Our task is to locate the pressure that brings the change in volume per atom of Sb (Pm-3m) to -8.43 %, within 0.30 %, by means of WC calculations in Quantum ESPRESSO 7.5. The search is restricted to the settings at which runs can be performed, namely 1.5, 3, 4.5 and 6 GPa.

At 4.5 GPa, the initial run gives -6.54 %. Because the value is too high and its dependence on the setting is not yet known, a second run follows at 1.5 GPa. It gives -2.41 %.

A straight line through the last two runs reaches the target at about 5.9 GPa. The nearest available setting is 6 GPa, which gives -8.30 %. The result is within the tolerance, so the target of -8.43 % is met and no further runs are needed.

The following table gathers the runs just described, arranged in the order in which they were performed.

```
pressure (GPa),change in volume (%)
4.5,-6.54
1.5,-2.41
6,-8.30
```